The aim was to find which of 11 sheets that contain bismuth had an ionisation energy of 6.2 eV, within 0.1 eV. The ionisation energy was calculated for one candidate at a time with PBE+D3(BJ) in VASP.

The candidates, with their mean nearest-neighbour distance from earlier calculations, were as follows.

| candidate | form | mean nearest-neighbour distance (Å) |
|---|---|---|
| Bi4Se3S3 | single layer | 2.812 |
| BiSb5Te6Se3 | single layer | 2.982 |
| Bi4Te3S3 | single layer | 2.854 |
| Bi2Te3 | turned 180°, Te over Te | 3.094 |
| YBiI6 | 2 layers | 3.033 |
| BiSbI6 | 3 layers | 3.042 |
| Bi2Se2S | single layer | 2.875 |
| BiSb3Te4Se2 | 2 layers | 2.985 |
| NaBiCl4 | single layer | 2.730 |
| BiSbTe3 | 3 layers | 3.059 |
| BiBr3 | 2 layers | 2.888 |

Among sheets that contain bismuth, earlier results had shown that the ionisation energy was mostly lower where the mean nearest-neighbour distance was larger. The candidates were picked with this in mind.

The first candidate was Bi4Te3S3, with an ionisation energy of 5.4 eV. The result was too low. Next came NaBiCl4, with a smaller mean nearest-neighbour distance of 2.730 Å, which gave 7.6 eV. From the last two results, a linear estimate placed the target near a mean nearest-neighbour distance of 2.809 Å. The candidate closest to this, Bi4Se3S3 with 2.812 Å, gave 6.1 eV. This was the crystal that was sought, and the search stopped after three runs.